We determine, through calculations with rigid-ion Morse in LAMMPS, the biaxial strain in the (10-10) plane at which the volume per atom of MgZn2O3 (P6_3mc) equals 11.769 Å³ within 0.010 Å³. Only the settings 0, +1, +2 and +3 % were available for the calculations, and any answer must be drawn from them.

The first run, at +2 %, gives 11.946 Å³. The value so far was too high. Because stretching a crystal usually gives it more volume, the next run used 0 %, which gave 11.770 Å³. The result falls within the tolerance, which ends the search after two runs.